The question is at which pressure the mean nearest-neighbour distance of CoNiPt2Si4 (Pm) reaches 2.315 Å, within 0.001 Å. I answered it with MACE-MPA-0 calculations in MACE. For this one, runs can be done at 0, 1.5, 3 and 6 GPa and nowhere in between.

At 6 GPa the result is 2.308 Å.

At this point the result is too low. The physics helps here: pressure usually brings the atoms closer together. So 1.5 GPa is the sensible next step, and it returns 2.320 Å.

The linear estimate through the last two runs is about 3.4 GPa. Running the nearest setting, 3 GPa, gives 2.316 Å.

The result is within the tolerance around the target, which ends the search after three runs.